The question is which of 12 crystals that contain lead has a transverse speed of sound of 3.553 km/s, within 0.100 km/s. The transverse speed of sound is calculated for one candidate at a time with r2SCAN+rVV10 in VASP. The volume per atom of each candidate is known from earlier calculations and is listed below.

| candidate | volume per atom (Å³) |
|---|---|
| PbAs2O6 (P-31m) | 12.60 |
| Si7Pb (I-42m) | 21.97 |
| PbTe (rock salt) | 34.19 |
| Sc3PbB (Pm-3m) | 20.37 |
| HgPbTe2 (P4/mmm) | 31.14 |
| PbS (rock salt) | 26.08 |
| BaPbBi2 (P4/mmm) | 33.37 |
| SrTi2PbO6 (Fm-3m) | 12.02 |
| PbS (NiAs type) | 26.59 |
| PbF2 (fluorite) | 17.06 |
| Ba2ZrPbO6 (I4/m) | 15.12 |
| PbSe (rock salt) | 29.05 |

The choice of the next candidate is guided by earlier results for crystals that contain lead, in which a larger volume per atom is mostly accompanied by a lower transverse speed of sound.

For PbTe, the first candidate, the result is 1.847 km/s. Because the result lies below the target, the choice falls on a crystal with a smaller volume per atom, namely Sc3PbB (20.37 Å³). The calculated value is 3.561 km/s. The crystal thus meets the target of 3.553 km/s, and the search concludes.